The question addressed here is at which pressure the band gap of Na3CuI4 (R-3m) reaches 1.781 eV, within 0.010 eV, and it is answered by PBE calculations in the unnamed code. Calculations are available only at 0, 0.5, 1, 1.5 and 2 GPa, so the answer can be given only in terms of these settings.

The search begins at 1.5 GPa, where the calculation yields 1.878 eV.

The value lies above the target, but one run alone cannot show which way to go, and a second run at 0.5 GPa therefore follows. It gives 1.820 eV.

The last two runs, joined by a straight line, suggest that the target lies at about −0.17 GPa. The next run therefore uses 0 GPa, the nearest setting available, and gives 1.749 eV.

Since the target of 1.781 eV falls between the results at 0 GPa and 0.5 GPa, two adjacent settings, and neither is within the tolerance, the search concludes without a match. The nearer of the two is 0 GPa, which gave 1.749 eV, and a linear interpolation suggests that the target would be reached near 0.23 GPa.